# The mean nearest-neighbour distance of GaIn3N4 (Cm) and the biaxial strain in the (001) plane that delivers it

The question is simple: for which biaxial strain in the (001) plane does the mean nearest-neighbour distance of GaIn3N4 (Cm) come to 2.0864 Å, within a margin of 0.0020 Å? Calculations with PBE in the unnamed plane-wave code supply the answer. The calculations can only be run at a fixed set of settings, however: -2.4, -1.2, 0, +1.2 and +2.4 %.

We begin at 0 %, which yields 2.0741 Å. Because stretching a crystal usually moves its atoms apart, a value that is too low points towards +1.2 %. Running that setting yields 2.0829 Å.

That moved in the right direction but fell short, so we go further, to +2.4 %, and get 2.0920 Å. The target of 2.0864 Å falls in the gap between two neighbouring settings, +1.2 % and +2.4 %, and neither result is within the tolerance. The search therefore stops with +1.2 % as the closest, at 2.0829 Å. Drawing a straight line between the two results suggests the target would be met at about +1.7 %.

The full sequence of calculations, as described above, is set out in the table below.

| strain (%) | mean nearest-neighbour distance (Å) |
|---|---|
| 0 | 2.0741 |
| 1.2 | 2.0829 |
| 2.4 | 2.0920 |